For a set of 10 films that contain iodine, the task is to find one with an electron affinity of 5.542 eV, within 0.200 eV. Candidates are calculated one by one with r2SCAN in VASP 6.6.1. For each candidate, the mean nearest-neighbour distance was already available from earlier calculations:

| candidate | crystal structure | film | mean nearest-neighbour distance (Å) |
|---|---|---|---|
| Cs2IBr(110) | P4/mmm | 15.5 Å | 3.7761 |
| Cs2SnI6(111) | Fm-3m | 6.7 Å | 3.1295 |
| Cs2PtI6(111) | Fm-3m | 13.0 Å | 2.9926 |
| CsBaI3(001) | Pnma | 10.1 Å | 3.5268 |
| RbKIBr(110) | P4/mmm | 13.8 Å | 3.4631 |
| Au4IN(100) | I-4m2 | 7.2 Å | 2.1737 |
| KMgNiIO6(11-20) | P312 | 10.4 Å | 1.9525 |
| SrZrPI(11-20) | R3m | 8.1 Å | 2.7375 |
| Cs2TeI6(111) | Fm-3m | 13.4 Å | 3.2076 |
| Cs2PdI6(100) | I4/mmm | 18.5 Å | 2.9803 |

Among films that contain iodine, a larger mean nearest-neighbour distance has mostly come with a smaller electron affinity in earlier results. The search used this to decide which candidate to try.

1. Starting with Au4IN(100), the calculated electron affinity is 3.692 eV.
2. Because this is too low, we move to a smaller mean nearest-neighbour distance and calculate KMgNiIO6(11-20), whose mean nearest-neighbour distance is 1.9525 Å. This gives 5.511 eV.

This is within the tolerance, and the search ended after two runs with this crystal.